Which of 10 crystals of space group Pnma that contain germanium has a mean nearest-neighbour distance of 2.4881 Å, within 0.0300 Å? The mean nearest-neighbour distance is calculated with SevenNet-0 in SevenNet 0.13.0, one candidate at a time.

The mean atomic mass of each candidate is already known:

| candidate | mean atomic mass (u) |
|---|---|
| NiGe | 66 |
| Ni2Ge | 63 |
| RhGe | 88 |
| MgGeO3 | 29 |
| MoGe2 | 80 |
| ZrGe | 82 |
| ZnGeO3 | 37 |
| PdGe | 90 |
| Co2Ge | 63 |
| PtGe | 134 |

Among crystals of space group Pnma that contain germanium, those with a higher mean atomic mass have mostly had a larger mean nearest-neighbour distance in earlier results, and the search uses this.

MgGeO3 is calculated first and gives 1.9486 Å. The value lies below the target, so PdGe is chosen for its higher mean atomic mass, 90 u. It yields 2.5219 Å. Following a linear estimate, the target should lie at a mean atomic mass of about 86 u. No remaining crystal is closer to this than RhGe, at 88 u. Its result is 2.4981 Å. That is close enough to the target, and this crystal is the one looked for.